The density of states near the Fermi level of crystals that contain aluminium: a screening for a specified value

Calculations with optB88-vdW in CP2K are used to find which of 11 crystals that contain aluminium has a density of states near the Fermi level of 0.445 states/eV per atom to within 0.040 states/eV per atom, treating one candidate at a time. Structural relaxation had been performed separately, with PBEsol, before the values reported here were computed. The table below gives the known mean atomic mass of every candidate.

| candidate | mean atomic mass (u) |
|---|---|
| AlRu3 (Immm) | 83 |
| Ta3Al (R-3m) | 142 |
| Nb3Al (R-3m) | 76 |
| AlGaAsN (P3m1) | 46 |
| Al4CuRu (I422) | 45 |
| Ti5Al2C3 (R-3m) | 33 |
| ZrAl3 (Cu3Au type) | 43 |
| Nb6AlSb (Pm-3) | 88 |
| Nb6AlBi (Pm-3) | 99 |
| AlMo3 (R-3m) | 79 |
| AlRe3 (R-3m) | 146 |

In earlier results for crystals that contain aluminium, the densities of states near the Fermi level and mean atomic masses mostly rise together: a higher mean atomic mass goes with a higher density of states near the Fermi level. The search draws on this.

The first crystal taken up is Nb3Al, and its density of states near the Fermi level is found to be 0.800 states/eV per atom.

Since the value exceeds the target, the next candidate should have a lower mean atomic mass. The calculation for ZrAl3, whose mean atomic mass is 43 u, gives 0.439 states/eV per atom.

The crystal thus meets the target of 0.445 states/eV per atom, and the search concludes.